The question addressed here is the strain along [001] under uniaxial stress needed for the uniaxial stress of MgZnSe2 (Cm) to reach 1.328 GPa within 0.100 GPa. It is answered by PBEsol calculations run in VASP. Calculations are available only at -2.4, -1.2, +1.2 and +2.4 %.

The initial run is made at -1.2 % and gives -0.650 GPa. It is known that more stretching needs more tensile stress. Given a result that is too low, the search continued with +1.2 %, which gave 0.663 GPa. A linear estimate from the last two runs places the target near +2.4 %. The closest setting that can be used is +2.4 %, and it yields 1.340 GPa. This satisfies the tolerance around the target 1.328 GPa, and the search concludes after three runs.